Target: a volume per atom of 13.39 Å³ ± 0.03 Å³ for LiNi2Sn (Heusler), by adjusting the biaxial strain in the (110) plane. Calculations: PBE, the unnamed code. Runs are restricted to -2, -1, 0, +1 and +2 %, and no other settings can be requested.

At 0 %, the calculation gives 13.56 Å³.

The current result is too high, and stretching a crystal usually gives it more volume. The search therefore moves to -1 % and obtains 13.40 Å³. With this result inside the tolerance, the search is complete.